We sought the crystal among 10 crystals that contain indium whose bulk modulus is 178.1 GPa, within 4.0 GPa. The bulk modulus was calculated for one candidate at a time with PET-OMAD-S in UPET.

The formation energy of each candidate is known from earlier calculations and is listed below.

```
candidate	formation energy (eV/atom)
In5As4P (R3m)	-0.195
YIn4N5 (I4/m)	-0.261
Al2GaInSb2P2 (Cm)	-0.190
ScAl2InN4 (Pm)	-1.136
ScIn2N3 (P-3m1)	-0.575
Al3Ga3In2As6N2 (C2)	-0.302
InAs (rock salt)	-0.059
GaInSb2 (P-4m2)	-0.087
In2Ag3Au3 (P-6m2)	-0.104
AlIn4As3P2 (C2)	-0.255
```

Among crystals that contain indium, a higher formation energy mostly goes with a lower bulk modulus, according to earlier results. We use this to guide the search. The first candidate was InAs, with a bulk modulus of 68.7 GPa. With the result below the target, we turned to ScIn2N3, whose formation energy of −0.575 eV/atom is lower. It yielded 177.2 GPa. It is therefore the crystal that was looked for. The search required two runs.